### Which of the crystals that contain gold has the maximum zone-centre phonon frequency without LO shift I was after

I searched 9 crystals that contain gold for a maximum zone-centre phonon frequency without LO shift of 141 cm⁻¹, with a tolerance of 5 cm⁻¹, calculating one candidate at a time with PET-OMat-S in UPET 0.3.1.

Here is the volume per atom for each candidate, taken from earlier calculations:

| candidate | volume per atom (Å³) |
|---|---|
| Zn4CdAu2Pd (R-3m) | 16.238 |
| Au3Pd4Sn2 (P-3m1) | 20.838 |
| AlIn3Au2 (Cmmm) | 23.061 |
| LaZnAuAs2 (P3m1) | 23.236 |
| Ni3Au5 (P4mm) | 15.205 |
| AuSn2Sb2 (C222) | 26.753 |
| InAuSn2 (Heusler) | 24.885 |
| CuAu3I4 (R-3m) | 26.353 |
| Cu2AuSn (F-43m) | 16.517 |

Earlier results for crystals that contain gold suggest that the maximum zone-centre phonon frequency without LO shift is mostly lower when the volume per atom is larger. That guided my choice.

The first run, on Zn4CdAu2Pd, gives 161 cm⁻¹. With the value too high, the next candidate is Cu2AuSn, with a larger volume per atom (16.517 Å³). It yields 141 cm⁻¹. This crystal is the one I was searching for.